We look among 11 crystals that contain thallium for one with an effective electron mass of 0.88 mₑ, within 0.03 mₑ. The effective electron mass is calculated with GLLB-SC in GPAW, one candidate after another. The geometries entering these calculations come from an earlier relaxation with PBE. Earlier calculations provide the minimum direct gap of every candidate. These values are collected in the following table.

```
candidate,minimum direct gap (eV)
Tl3I2Br (P-6m2),3.57
NbTl6AsSe8 (P-43m),2.00
InTlTe2 (I4/mcm),1.50
ScTlS2 (P6_3/mmc),3.04
YTlS2 (R-3m),3.93
AlTlH4 (I4/mcm),1.25
Tl3SbTe3 (R3m),1.43
Tl3BrF2 (P-6m2),3.94
Tl3BrCl2 (P-6m2),4.06
TlClO4 (F-43m),8.62
TiTl2CdTe4 (I-42m),2.06
```

For crystals that contain thallium, earlier results indicate that the effective electron mass is mostly larger where the minimum direct gap is larger. The choice of candidates follows this trend. Our first calculation is for InTlTe2, and the result is 0.19 mₑ. Too low. Following the rule of thumb, we move to a larger minimum direct gap and calculate Tl3BrCl2 (4.06 eV), which gives 0.35 mₑ. The result lies below the target, and we therefore turn to a crystal with a larger minimum direct gap: TlClO4, whose minimum direct gap is 8.62 eV. It gives 0.88 mₑ. This value lies within the tolerance of the target, so this crystal is the one we were looking for.